**Searching films that contain germanium for a target work function**

Which of 12 films that contain germanium has a work function of 4.97 eV, within 0.02 eV? We answer this by calculating one candidate at a time with PBEsol in GPAW.

We begin from values obtained in earlier calculations. The mean nearest-neighbour distance of each candidate is shown below.

```
candidate          crystal structure                     film  mean nearest-neighbour distance (Å)
Ba5Ca2Mg3Ge5(100)                  –  12 Å, Ca at the surface                                2.949
Pt2SiGe(010)                  Pmc2_1                   12.0 Å                                2.413
NiRuSiGe(001)                   P2_1                    4.6 Å                                2.342
RuGe(001)                      P2_13                    9.7 Å                                2.457
Si3Ge3C2(11-20)                 P3m1                    5.0 Å                                2.045
W2Si3Ge(010)                    Cmmm                    7.9 Å                                2.551
VGe2(0001)                    P6_222                    4.4 Å                                2.501
ZrGeSb(101)                   P4/nmm                    6.9 Å                                2.772
GeC5(11-20)                     P3m1                    6.9 Å                                1.556
ZnNiGeSn(10-10)                    –   7 Å, Ge at the surface                                2.447
TaMnGe4(100)                    C2/m                   16.5 Å                                2.602
TiMoSi2Ge2(100)                   C2                    6.3 Å                                2.544
```

For films that contain germanium, earlier results indicate that the work function is mostly smaller when the mean nearest-neighbour distance is larger. The next candidate is chosen with this in mind. The first calculation, for ZnNiGeSn(10-10), gives 4.46 eV. Since we are below the target, we move to a smaller mean nearest-neighbour distance. Si3Ge3C2(11-20), at 2.045 Å, gives 4.83 eV. Too low. The next candidate should have a smaller mean nearest-neighbour distance, so we take GeC5(11-20), whose mean nearest-neighbour distance is 1.556 Å. Result: 5.04 eV. After three runs, the search comes to an end without finding the crystal. With a target of 4.97 eV, the results and the guiding rule narrow the mean nearest-neighbour distance to the range from 1.556 Å to 2.045 Å. None of the candidates not yet computed lies inside it. The result closest to the target was that of GeC5(11-20), at 5.04 eV.